The aim here is to find the biaxial strain in the (010) plane at which Ge4Sn3Te7 (C2/m) has a density of 6.19 g/cm³ to within 0.03 g/cm³. We address this with PBE in VASP. Runs are available at -3, -1.5, 0, +1.5 and +3 % and at no other settings.

The first run, at -3 %, gives 6.46 g/cm³. The value so far is too high. Since stretching a crystal usually lowers its density, the next run moved to 0 %, which gave 6.18 g/cm³. The result falls within the tolerance, so this setting is the one we keep.